For 12 crystals that contain nitrogen, the aim was to find one with a minimum direct gap of 5.900 eV, within 0.200 eV. The minimum direct gap was obtained one candidate at a time, with mBJ in VASP. Before these calculations, the structures were relaxed with r2SCAN.

The mean atomic mass is already known for every candidate and is listed below:

| candidate | mean atomic mass (u) |
|---|---|
| ScGaIn2N4 (Cm) | 50.04 |
| ScGa5N6 (R3) | 39.80 |
| Sc3AlIn3N7 (Cm) | 43.17 |
| YSc4AlN6 (P2/m) | 31.65 |
| Mg3Zn3In4N8 (C2) | 46.69 |
| AlGaIn3N5 (R3m) | 51.12 |
| Hf3Si3N8 (R3) | 52.27 |
| NaCNO (R3m) | 16.25 |
| Al5GaN6 (P3m1) | 24.06 |
| Si3N4 (P6_3/m) | 20.04 |
| Si5GeN8 (Pm) | 23.22 |
| KNaH4N2 (Pm) | 11.77 |

For crystals that contain nitrogen, a higher mean atomic mass has been found in earlier results to go mostly with a smaller minimum direct gap. The choice was guided by this.

First, Hf3Si3N8 was calculated, with a result of 3.917 eV.

Too low, so the search moved to a lower mean atomic mass, choosing Sc3AlIn3N7 at 43.17 u. It gave 2.214 eV.

The result for Sc3AlIn3N7 moved away from the target, against the rule of thumb, so the mean atomic mass is not all that counts. The search was continued. To bring the result up, NaCNO was taken next, as its mean atomic mass of 16.25 u is lower. It gave 7.651 eV.

A straight line through the last two results puts the target at a mean atomic mass of about 24.92 u. Of the candidates left, Al5GaN6 comes nearest (24.06 u), and it gave 4.268 eV.

A linear estimate from the last two results places the target at a mean atomic mass of about 20.29 u. The nearest remaining candidate is Si3N4, at 20.04 u, which gave 5.914 eV.

With this value the target of 5.900 eV is reached within the tolerance, and this crystal was taken as the answer after five runs.